Question: which of 15 crystals of space group Cm reaches a band gap of 3.21 eV, within 0.09 eV? I compute candidates one by one using rSCAN in VASP 6.6.1. Structures had been relaxed with r2SCAN prior to these runs.

Each candidate's mean atomic mass is known in advance. The table gives it.

```
candidate     mean atomic mass (u)
Al4BP5                       27.36
MgZnGe2O6                    33.09
CaMg2ZnCd2O6                 39.57
Sn5C3                        78.70
Ga4B2Sb3N3                   58.98
MgZr2ZnO6                    36.81
Zn3CdTeSe2S                  78.27
Al2Ga3InN6                   38.50
GaIn4Sb4As                  109.10
PdPt3Si4                    100.50
Zr3HfSi8                     56.40
Zn5Se2S3                     58.10
Ga4In2Sb3N3                  76.32
Al4As3P                      45.46
Ga5InN6                      45.62
```

Within crystals of space group Cm, earlier results link a higher mean atomic mass to a smaller band gap in most cases. I let this steer the search.

First, GaIn4Sb4As: 0.00 eV. Since the value falls short, I move to a lower mean atomic mass and choose MgZr2ZnO6 (36.81 u). The result is 3.21 eV. This is the crystal I was looking for, so the search ends here.